# Finding the biaxial strain in the (100) plane that gives SnO2 (I4_1/amd) a chosen minimum direct gap

Using PBEsol in VASP 6.6.1, I searched for the biaxial strain in the (100) plane at which SnO2 (I4_1/amd) has a minimum direct gap of 2.234 eV, with a tolerance of 0.030 eV. It should be said that runs could only be carried out at -4.5, -3, -1.5 and 0 %, and no intermediate settings were considered.

The first run, at 0 %, gives 1.864 eV. The first run used the setting at one end of the available range, and the value it gave was too low. This meant that only the settings on one side of it were left to try, so the next run used -1.5 %, which gave 2.057 eV.

A linear estimate from the last two runs puts the target at roughly -2.9 %, so the next run was at -3 %, the closest setting available. It gives 2.248 eV. This lies close enough to the target of 2.234 eV, and the search was therefore stopped after three runs.

All the calculations mentioned so far are collected in the table below, in chronological order.

| strain (%) | minimum direct gap (eV) |
|---|---|
| 0 | 1.864 |
| -1.5 | 2.057 |
| -3 | 2.248 |